Using r2SCAN in VASP, runs on InSnO4 (I-4m2) are made at several values of biaxial strain in the (110) plane until the mean nearest-neighbour distance comes to 2.060 Å, within 0.001 Å. The accessible settings are limited to -3.6, -2.4, -1.2 and 0 %, and the answer is therefore confined to these values.

The initial run at 0 % returned 2.062 Å. Given that stretching a crystal usually moves its atoms apart, a value that is too high indicates on which side the next setting should lie. Accordingly, -1.2 % was chosen and gave 2.059 Å.

The target is thus met within the tolerance, and the search concludes. Interpolation between the runs places exactly 2.060 Å near -0.80 %.